The aim is to find the share of Ge replaced by C at which the lattice parameter a of Si5Ge3Sn2 (Cm) reaches 13.5184 Å, to within 0.0900 Å. This is answered with MACE-MPA-0 calculations in MACE. Only the settings 0, 33.3, 66.7 and 100 % are available for these runs.

A first calculation at 100 % returns 11.8028 Å. Next is 33.3 %, which gives 12.9154 Å. It was chosen because the first run, at an extreme of the range, gave a value below the target, so only one side of the range was left to search.

The last step went the right way but not far enough, so the next run is at 0 %, further on. It gives 13.5612 Å. The target is reached to within tolerance, and the search ends.